# Which biaxial strain in the (001) plane gives MnCo2Si (Heusler) the wanted mean nearest-neighbour distance

Search for MnCo2Si (Heusler): at what biaxial strain in the (001) plane is the mean nearest-neighbour distance equal to 2.4493 Å, within 0.0010 Å? Each run is a PET-OMat-S calculation in UPET. Runs are available only at -1.6, -0.8, 0, +0.8 and +1.6 %.

The first run is at 0 %. It gives 2.4380 Å.

Current value: too low. It is known that stretching a crystal usually moves its atoms apart. That points to +0.8 %, which gives 2.4431 Å.

The last two runs, joined by a straight line, point to about +1.77 %. The closest available setting is +1.6 %, which gives 2.4490 Å.

That is close enough to 2.4493 Å. Search done after three runs.